Finding the biaxial strain in the (010) plane that gives Sc2InBN4 (Cm) a chosen band gap

The aim is to find the biaxial strain in the (010) plane at which Sc2InBN4 (Cm) has a band gap of 1.773 eV, within 0.008 eV. The runs use r2SCANh in the unnamed plane-wave code. The calculations used structures relaxed beforehand with PBEsol. Runs can be made at -1.5, -0.75, 0, +0.75 and +1.5 % only.

A first calculation at 0 % yields 1.831 eV. The value is above the target. The direction is not yet known, so a second run follows at −1.5 %. The result is 1.852 eV. The last step went the wrong way. The next run is at +0.75 %, on the other side. It gives 1.771 eV. This is within the tolerance, and the search ended.